Selection of crystals of three elements by formation energy

For 11 crystals of three elements, the formation energy is not yet known. The crystal that reaches −2.1802 eV/atom, within 0.0900 eV/atom, is located by calculating the candidates successively with LDA in SIESTA. The mean nearest-neighbour distance of each candidate, known from earlier calculations, is listed in the table below.

| candidate | structure | mean nearest-neighbour distance (Å) |
|---|---|---|
| WPBr | P-6m2 | 2.531 |
| ScGaN2 | P4/mmm | 2.167 |
| Nb2SeS3 | P3m1 | 2.476 |
| InAlSb2 | P-4m2 | 2.700 |
| Cd2NF | R-3m | 2.346 |
| TaW7N8 | Fmm2 | 2.172 |
| SrGa2Pt3 | P6/mmm | 2.662 |
| GeSnPb2 | P-4m2 | 2.787 |
| Al2AsP | R3m | 2.385 |
| Sc3Al2N5 | Immm | 2.089 |
| PbZrO3 | Amm2 | 2.097 |

For crystals of three elements, previous results indicate that the formation energy is mostly higher where the mean nearest-neighbour distance is larger. The choice of the next candidate is based on this trend.

Starting with SrGa2Pt3, one obtains a formation energy of −0.8812 eV/atom. Since the value is too high, Cd2NF is calculated next, its mean nearest-neighbour distance (2.346 Å) being smaller. The result is −0.7680 eV/atom. The outcome for Cd2NF departs from what the mean nearest-neighbour distance would suggest, moving away from the target. With this in mind, the search is continued. A smaller mean nearest-neighbour distance is called for, as the last value was too high. For Sc3Al2N5, with a mean nearest-neighbour distance of 2.089 Å, the calculation gives −2.2044 eV/atom. The search thus ends with this crystal, whose value matches the target of −2.1802 eV/atom within the tolerance.